**Screening crystals of three elements for a target band gap**

The question is which of 14 crystals of three elements reaches a band gap of 3.715 eV within 0.080 eV. Calculations with mBJ in VASP address one candidate at a time. The crystal structures were relaxed beforehand with rev-vdW-DF2. Known mean atomic mass for all candidates:

| candidate | structure | mean atomic mass (u) |
|---|---|---|
| B3SbN2 | P31m | 30.4 |
| Ge2TeS | R3m | 76.2 |
| W3MoSe8 | Pmm2 | 106.6 |
| MgCdO2 | P4/nmm | 42.2 |
| B3PN2 | Cm | 15.2 |
| Zn3SeC | R32 | 57.4 |
| Cd3SO6 | P2_1/m | 46.5 |
| GeSnS4 | P-3m1 | 53.3 |
| Sn4SeS3 | Imm2 | 81.2 |
| AlB2N3 | Cm | 15.1 |
| Pb8Se5S3 | Pm | 134.3 |
| GeSn3O4 | C2/m | 61.6 |
| B2PN | Pmm2 | 16.7 |
| ZnGeO2 | Cmc2_1 | 42.5 |

Guide for the choice: in earlier results on crystals of three elements, those with a higher mean atomic mass mostly had a smaller band gap.

Starting with B3SbN2, the calculation gives 1.895 eV. That is too low. Next comes a crystal with a lower mean atomic mass: AlB2N3, at 15.1 u. It gives 3.677 eV. With a target of 3.715 eV, this crystal meets the criterion, and no further crystals are needed.